The question is at which biaxial strain in the (0001) plane the volume per atom of AlBAs2 (R3m) reaches 17.91 Å³, within 0.06 Å³. Calculations with PBEsol in VASP answer it. The available settings are limited to -2, -1, 0, +1 and +2 %.

At −2 %, the first run gives 17.59 Å³.

At this point the value is too low. The relevant fact is that stretching a crystal usually gives it more volume. This points to −1 % as the next setting. The run gives 17.88 Å³.

The result falls inside the tolerance. The search is complete.